I look for a mean nearest-neighbour distance of 2.51 Å, within 0.01 Å, among 14 crystals that contain platinum. Each candidate is calculated separately with HSE06 in the unnamed code. The mean atomic mass of each candidate is already known:

```
candidate    structure  mean atomic mass (u)
PtIrSi2         Pmc2_1                 110.9
SrGa3Pt           I4mm                  98.4
Al4Ni3Pt          Cmmm                  59.9
NiPt            P4/mmm                 126.9
Fe2PtSi          F-43m                  83.7
Au3Pt2            R-3m                 196.2
Al8Ag3Au4Pt         P1                  95.2
PtSn2             Pnnm                 144.2
Pt5Mo            P-62m                 178.6
NiPtSiGe        Pmn2_1                  88.6
PtMo3            Pm-3n                 120.7
VPt               Pmma                 123.0
NiPt         CsCl type                 126.9
Pt4Mo             I4/m                 175.3
```

For crystals that contain platinum, I know from earlier results that the mean nearest-neighbour distance is mostly larger when the mean atomic mass is higher. I pick candidates accordingly.

1. PtSn2 comes first. It gives 2.68 Å.
2. The result is above the target, so the next pick has a lower mean atomic mass. That is Al8Ag3Au4Pt, with 95.2 u, and it gives 2.59 Å.
3. Too high. Moving to a lower mean atomic mass, the next choice is Al4Ni3Pt (59.9 u), which yields 2.51 Å.

This crystal meets the target. Done after three runs.